## Which of the crystals of three elements has the wanted density

The task is to pick from 12 crystals of three elements one whose density is 4.91 g/cm³, to within 0.30 g/cm³. I run PET-OMat-S calculations in UPET for one candidate after another.

I use the known mean atomic mass of the candidates, given in the following table.

```
candidate	structure	mean atomic mass (u)
Sc2GaN3	P-3m1	33.61
TiPt2Mo5	P-4m2	114.72
MoSn3S8	R-3m	59.05
Ni2PtSi	Pmm2	85.14
Fe2Co2N	P4/mmm	48.71
CoAg2Au	Pmm2	117.91
SrNb2O6	P4/mmm	41.05
HfTiS4	Pc	59.10
Ta2NbN3	P-3m1	82.80
In2NiO4	I4/mmm	50.33
K2PbP3	R-3m	63.05
PdPtS2	I4_122	91.41
```

Among crystals of three elements, a higher mean atomic mass has mostly gone with a higher density in earlier results, and this guides my choice. I start with Ta2NbN3, whose density comes out as 12.52 g/cm³. Too high. I move to a lower mean atomic mass and choose Sc2GaN3 (33.61 u), which gives 5.09 g/cm³. That matches the target of 4.91 g/cm³ within the tolerance, so I stop here.